Among 12 point defects in crystals that contain aluminium, we seek one with a defect formation energy of 2.186 eV within 0.100 eV. The defect formation energy is calculated for one candidate at a time with PBEsol in the unnamed plane-wave code.

The following table gives the maximum shift of a host atom of the candidates, taken from previous calculations.

| candidate | crystal structure | defect | max. shift of a host atom (Å) |
|---|---|---|---|
| NbAlCo2 | Heusler | Nb-on-Co antisite, cell of 32 atoms | 0.1 |
| Al4CuPt | R-3m | C interstitial, cell of 25 atoms | 0.6 |
| LaAl2Ge2 | P-3m1 | Ge-on-Al antisite, −1.5% biaxial strain in the (0001) plane, cell of 45 atoms | 0.1 |
| Y6AlInN8 | C2/m | Li interstitial, cell of 33 atoms | 0.2 |
| YAl6GaIn4N12 | P1 | N vacancy (site 2 of 12), cell of 23 atoms | 0.2 |
| ScZnAlO4 | R3m | O vacancy (next to 3 Sc and 1 Zn), −3% biaxial strain in the (0001) plane, cell of 27 atoms | 0.4 |
| ThAl3 | P6_3/mmc | Al vacancy, cell of 23 atoms | 0.1 |
| Ta2NbAl12W | Pmmm | Al vacancy (site 2 of 6), cell of 31 atoms | 0.1 |
| ThAl4C4 | I4/m | Th-on-Al antisite, cell of 27 atoms | 0.3 |
| Na3LiAl4O8 | C2 | Na vacancy (site 2 of 2), cell of 31 atoms | 0.3 |
| AlIn3P4 | P-43m | In-on-Al antisite, cell of 32 atoms | 0.1 |
| Ga3AlAs4 | Cm | As-on-Ga antisite (site 2 of 3), +1% biaxial strain in the (001) plane, cell of 32 atoms | 0.2 |

As earlier results for point defects in crystals that contain aluminium show, candidates whose maximum shift of a host atom is larger usually have a defect formation energy that is higher as well. The search is steered by this trend. For the first candidate, the In-on-Al antisite in AlIn3P4, the calculation yields 0.713 eV. This result is too low, so a crystal with a larger maximum shift of a host atom is chosen next: the Th-on-Al antisite in ThAl4C4, with a maximum shift of a host atom of 0.3 Å. It gives 2.157 eV. With this result, the desired crystal has been found after two runs in total.